Tuning the in-plane stress of SrNbO3 (cubic perovskite) by biaxial strain in the (001) plane

For SrNbO3 (cubic perovskite), we need the biaxial strain in the (001) plane at which its in-plane stress comes to -3.23 GPa within 0.40 GPa. We find it with PET-MAD-S 1.6 runs in UPET. Only the settings -1, -0.5, +0.5 and +1 % are available for runs.

At +0.5 %, the first result is 1.96 GPa. The value so far is too high. Since more stretching needs more tensile stress, the next run uses -1 %, which gives -4.24 GPa.

The results at -1 % and +0.5 % enclose the target, so -0.5 % comes next and yields -2.07 GPa. Since -3.23 GPa falls between the results for the neighbouring settings -1 % and -0.5 %, and neither is within the tolerance, the search stops here. The nearer result is that of -1 %, -4.24 GPa. A straight line between the two reaches the target at roughly -0.77 %.